Finding the pressure at which InNi2Sb (P2_1) reaches a given lattice parameter c

Exercise: at which pressure does the lattice parameter c of InNi2Sb (P2_1) reach 5.075 Å, within 0.010 Å? We answer this with PBE calculations in VASP. Consider only 0, 4, 8 and 16 GPa, since runs at any other setting are not possible here.

We begin at 0 GPa and obtain 5.254 Å. The current result is too high. It is known that pressure usually shortens the lattice parameters. The search therefore moves to 4 GPa, which gives 5.147 Å. A straight line through the last two runs reaches the target at about 6.7 GPa. The nearest available setting is 8 GPa, which gives 5.074 Å. The tolerance is satisfied, and the search is complete.